In this exercise, the effective hole mass of 9 crystals of space group P1 is calculated one at a time with PBE in the unnamed code until one comes within 0.090 mₑ of 4.316 mₑ.

The table below lists the band gap of every candidate, taken from earlier calculations.

| candidate | band gap (eV) |
|---|---|
| Mg2ZnCdTe4 | 1.3 |
| Mg2Zn2Si4P5N3 | 1.1 |
| YAl6GaO12 | 3.7 |
| Si2GeSn3C4 | 0.6 |
| Y2Al2GaInN6 | 2.3 |
| NbVZnCdO7 | 2.9 |
| Si3GeSn2C4 | 0.8 |
| SiGe3Sn4N8 | 1.3 |
| Ga4Te5S | 0.5 |

Among crystals of space group P1, earlier results show that a larger band gap mostly goes with a larger effective hole mass. We use this to choose the next candidate.

The first candidate is Si2GeSn3C4, with an effective hole mass of 0.226 mₑ. Too low. A larger band gap is needed, so NbVZnCdO7 (2.9 eV) is next, giving 2.522 mₑ. With the value below the target, YAl6GaO12 is chosen for its larger band gap of 3.7 eV. It yields 4.303 mₑ. This crystal matches the target of 4.316 mₑ within the tolerance, so it is the one we were looking for.